Out of 13 crystals of space group P-3m1, the goal is one with a bulk modulus of 92 GPa, within 9 GPa. Candidates are calculated one after another with PET-OMAD-S in UPET. Earlier calculations give the following mean nearest-neighbour distances for the candidates:

```
candidate  mean nearest-neighbour distance (Å)
ZrTaC2                                    2.26
SnPb2Te2S                                 3.05
BaCd2As2                                  2.84
CaCd2As2                                  2.76
Li13Ge5                                   2.58
HfTi2N3                                   2.14
CaPb2Bi2                                  3.23
SrCd2As2                                  2.80
Si2Ge                                     2.37
Ta3SiB2                                   2.31
MgTl2C2                                   2.36
Ta2NbC3                                   2.21
CuAuSb2                                   2.69
```

Looking at earlier results for crystals of space group P-3m1, the ones with a larger mean nearest-neighbour distance mostly show a lower bulk modulus, so the mean nearest-neighbour distance serves as a guide in the choice. I started with BaCd2As2, which gives 47 GPa. The result is below the target, so I moved to a crystal with a smaller mean nearest-neighbour distance, namely CuAuSb2 (2.69 Å). That gives 91 GPa. So this crystal is the one, found after two runs.